# Reaching a set mean nearest-neighbour distance in ZnGeP2 (I-42d) by changing the biaxial strain in the (001) plane

For ZnGeP2 (I-42d), which biaxial strain in the (001) plane brings the mean nearest-neighbour distance to 2.3291 Å, within 0.0006 Å? We calculate it with r2SCAN, using the unnamed plane-wave code. The available runs are at -1.5, -1, -0.5 and 0 % only.

Starting from 0 %, we obtain 2.3402 Å. So far the result is too high. The physics helps here: stretching a crystal usually moves its atoms apart. Following that, we run −1 % and obtain 2.3326 Å. From the last two runs, a straight line gives about −1.46 %. Closest available is −1.5 %, which gives 2.3287 Å. That is inside the tolerance. No further runs are needed.